## Finding the pressure that gives Ca2SiO4 (I4/mmm) a chosen effective hole mass

At which pressure does the effective hole mass of Ca2SiO4 (I4/mmm) reach 1.054 mₑ, within 0.004 mₑ? Calculations with PBEsol in Quantum ESPRESSO answer this. Runs can be made at 0, 4, 8 and 16 GPa only.

A first calculation at 0 GPa yields 1.126 mₑ. A result that is too high at an extreme setting leaves settings on one side only. The search therefore continued with 8 GPa. This run gave 1.054 mₑ. This is within the tolerance, and the search ended.